Among 11 crystals of four elements, a crystal with a transverse speed of sound of 2.000 km/s, within 0.070 km/s, is sought. The candidates are calculated individually with PBE in the unnamed code. For each candidate, the volume per atom has already been calculated. These values are as follows.

| candidate | volume per atom (Å³) |
|---|---|
| Ba2LaSbO6 (C2/m) | 16.5 |
| AlGaAsN (Pmm2) | 16.5 |
| AlInSbP (R3m) | 28.2 |
| Cs2Pb2IBr5 (I4/mmm) | 44.7 |
| TaNbCoRu5 (Immm) | 14.4 |
| La2FeBiO6 (R-3) | 14.9 |
| CaSn2PbO6 (P4/mmm) | 13.7 |
| BeCdSn2P4 (I-4) | 23.0 |
| HfMoCN (P-3m1) | 11.5 |
| Si4GePbN8 (Pm) | 12.1 |
| YSc3AlN5 (R3m) | 11.5 |

Earlier results for crystals of four elements show that those with a larger volume per atom mostly have a lower transverse speed of sound. This relation guides the choice of the next candidate. The first candidate is HfMoCN, with a transverse speed of sound of 3.590 km/s. Being too high, the last result points to a larger volume per atom. AlInSbP, with 28.2 Å³, is calculated next and gives 2.593 km/s. The result is too high, so a crystal with a larger volume per atom is taken next: Cs2Pb2IBr5, with a volume per atom of 44.7 Å³. It gives 1.313 km/s. Result: no crystal found. Judging by the results so far and the rule that guided the search, the volume per atom of the sought crystal is expected to lie between 28.2 Å³ and 44.7 Å³. No untried candidate lies in this interval. The closest result was 2.593 km/s, for AlInSbP.